In this exercise we ask at which share of Co replaced by Ni the density of Ta2Co (I4/mcm) reaches 14.830 g/cm³, within 0.008 g/cm³. We answer it with PBE calculations in VASP. The available settings are limited to 0, 25, 50, 75 and 100 %.

As a starting point we take 50 %, which gives 14.886 g/cm³. That is too high. From one run we cannot tell which way to go, so we try 0 % next. It gives 14.965 g/cm³. Drawing a straight line through the last two points, we expect the target near 85 %. We run the closest setting, 75 %, and get 14.836 g/cm³. The result falls within the tolerance, so the search is finished after three runs.